This entry finds the biaxial strain in the (0001) plane at which the minimum direct gap of Cs6Br4O (R-3c) reaches 2.924 eV, within 0.005 eV. Calculations with HSE06+D3(BJ) in VASP supply each value. The crystal structures come from an earlier relaxation with a different method, PBE. Only the settings -1.6, -0.8, 0, +0.8 and +1.6 % are available for this search.

A first run at 0 % returns 2.898 eV.

The result lies below the target. A second run at −0.8 % shows the direction and gives 2.925 eV.

This lies within the tolerance, so the search stops here.

Interpolation between the runs places exactly 2.924 eV at about −0.770 %.